Question for this entry: which of the 10 crystals that contain bismuth reaches a Debye temperature of 280 K (within 7 K)? Each candidate gets its own PET-MAD-S 1.6 calculation in UPET.

I list the known mean atomic mass of every candidate here:

| candidate | structure | mean atomic mass (u) |
|---|---|---|
| Al4Bi3As | P-4m2 | 101 |
| ScAlBiN3 | P3m1 | 54 |
| SnBi2Se4 | Cmme | 122 |
| TaNbBi2 | Imm2 | 173 |
| Cs2AgBiI5Br | I4mm | 130 |
| ZnSnBi2 | R3m | 151 |
| Au2Bi | cubic Laves | 201 |
| HgSnBi2 | R3m | 184 |
| Li2LuBiS4 | C2/m | 66 |
| GaIn5BiP5 | Pmm2 | 84 |

Previous results for crystals that contain bismuth link a higher mean atomic mass with a lower Debye temperature in most cases, and I choose the next candidate with that in mind.

1. The first candidate is Au2Bi, and its Debye temperature comes out as 132 K.
2. That is too low, so next is a crystal with a lower mean atomic mass: SnBi2Se4, at 122 u. It gives 202 K.
3. To bring the value up I chose Al4Bi3As, whose mean atomic mass of 101 u is lower. Its result is 243 K.
4. The last two results point, along a straight line, to a mean atomic mass near 82 u. I ran GaIn5BiP5, whose mean atomic mass is 84 u, and got 247 K.
5. Too low. I moved to Li2LuBiS4, whose mean atomic mass is lower (66 u), and got 284 K.

This is within tolerance, so the search ends here after five runs.